The question was which of 11 crystals that contain zirconium would reach a band gap of 1.3 eV, to within 0.1 eV. To answer it, the band gap was calculated for one candidate after another with PBE, using SIESTA.

Earlier calculations had given the mean nearest-neighbour distance for each candidate, as shown in the following table.

| candidate | structure | mean nearest-neighbour distance (Å) |
|---|---|---|
| ZrHfS3O | Amm2 | 2.3299 |
| Zr3Ru2WSi3 | Amm2 | 2.5945 |
| Mg2ZrSnO6 | P4/mmm | 2.2058 |
| Ba3ZrNb2O9 | Cmmm | 2.2350 |
| ZrTiSi4 | Amm2 | 2.5518 |
| Ba2ZrSnO6 | Fm-3m | 2.2786 |
| ZrO2 | P2_1/c | 2.0977 |
| ZrNiSn | half-Heusler | 2.6632 |
| ZrVCl6 | Fm-3m | 2.4486 |
| Zr3HfSi4 | Pmmm | 2.7353 |
| ZrRu | CsCl type | 2.8358 |

Earlier results for crystals that contain zirconium showed that those with a larger mean nearest-neighbour distance mostly had a smaller band gap, and this was used to guide the choice of candidates.

First, Zr3HfSi4 was calculated, giving a band gap of 0.0 eV. Because the result was too low, the search turned to a smaller mean nearest-neighbour distance. ZrVCl6, with a mean nearest-neighbour distance of 2.4486 Å, gave 0.7 eV. A straight line through the last two results put the target at a mean nearest-neighbour distance of about 2.2029 Å. Of the remaining candidates, Mg2ZrSnO6 came closest, with 2.2058 Å, and it gave 0.8 eV. Since the result was below the target, I moved to a smaller mean nearest-neighbour distance and took ZrO2 (2.0977 Å). This gave 3.5 eV. After four runs, the search ended without a match. Based on the results so far and the rule that guided the search, the wanted crystal should have had a mean nearest-neighbour distance between 2.0977 Å and 2.2058 Å, but none of the untried candidates fell in that range. The closest result was that of Mg2ZrSnO6, at 0.8 eV.